Target lattice parameter c of Ca3H2I4 (I4/mmm): scan over pressure

The task was to find the pressure at which the lattice parameter c of Ca3H2I4 (I4/mmm) reached 8.101 Å, within 0.030 Å. This was answered with calculations using PBEsol in GPAW. Runs were limited to 0, 1.5, 3 and 6 GPa, and the answer was sought among these settings only.

The first run, at 0 GPa, gave 8.506 Å. The result was too high, and it is known that pressure usually shortens the lattice parameters. The search therefore moved to 1.5 GPa, which gave 8.275 Å. The last two runs, joined by a straight line, pointed to about 2.6 GPa. The next run was therefore made at 3 GPa, the nearest available setting, and gave 8.101 Å. This met the requirement, and no further runs were made.